**MgSiO3 (C2/c): volume per atom against biaxial strain in the (001) plane**

This search varies the biaxial strain in the (001) plane for MgSiO3 (C2/c). The target is a volume per atom of 10.76 Å³, give or take 0.05 Å³. The calculations use rigid-ion Morse in LAMMPS 22 Jul 2025. We can run at -3, -1.5, 0, +1.5 and +3 %. No other settings are possible.

We start at 0 %. The result is 11.04 Å³.

The current value is too high. The next setting follows from physics, because stretching a crystal usually gives it more volume. We choose -1.5 %. It yields 10.79 Å³. This result meets the target. The search stops after two runs.